**Matching a wanted volume per atom among crystals of space group F-43m that contain tin**

Which of 9 crystals of space group F-43m that contain tin has a volume per atom of 17.94 Å³, within 0.30 Å³? To answer this, the candidates are calculated one at a time with r2SCAN in VASP. The mean atomic mass is already known for all candidates. It is given in the table below.

```
candidate   mean atomic mass (u)
BaNaSnBiO6                  58.4
Li2AuSn                     82.4
KAgSnF6                     42.2
GeSn14C                    109.2
LiAgAuSn                   107.6
Cu2PdSn                     88.1
MnNiRhSn                    83.8
NiCuPdSn                    86.8
Mg2AuSn                     91.1
```

Earlier work on crystals of space group F-43m that contain tin gives a rule. A higher mean atomic mass mostly means a larger volume per atom. The search follows this rule.

The first candidate is NiCuPdSn. Its volume per atom comes out as 14.32 Å³. This is too low. So the next candidate should have a higher mean atomic mass. It is LiAgAuSn, with a mean atomic mass of 107.6 u. It gives 17.97 Å³. So this crystal meets the target of 17.94 Å³. The search stops.